### Finding the biaxial strain in the (11-20) plane that gives Sc2AlGa3PN5 (P3) a chosen density

At what biaxial strain in the (11-20) plane does the density of Sc2AlGa3PN5 (P3) reach 4.31 g/cm³, within 0.01 g/cm³? Calculations with PBEsol in VASP 6.6.1 answer this. Runs are possible only at 0, +1.5, +3 and +4.5 %.

The first setting tried is +4.5 %. It yields 4.23 g/cm³. The result is too low, and stretching a crystal usually lowers its density. So +1.5 % is the next setting. It yields 4.38 g/cm³. Assuming a straight line through the last two runs, the target falls at about +2.9 %. The nearest setting, +3 %, gives 4.31 g/cm³. This is within the tolerance. The search ends.